### Share of Te replaced by Se needed for BiSb3Te6 (single layer) to reach a target electron affinity

The task was to find the share of Te replaced by Se at which the electron affinity of BiSb3Te6 (single layer) reached 4.99 eV, within 0.02 eV. This was determined with PBEsol calculations in VASP. The available runs covered 0, 33.3, 50, 83.3 and 100 %, and nothing in between or beyond.

At 50 %, the initial run yielded 4.81 eV. The first value was below the target. A probe at 0 % was made next and yielded 4.35 eV.

A straight-line estimate through the last two results gave roughly 70 %. Rounded to the nearest available setting, 83.3 %, this yielded 4.92 eV. A linear estimate from the last two results put the target at about 94 %. The run was made at 100 %, the closest setting, and gave 4.98 eV. The tolerance was met, and the search ended here.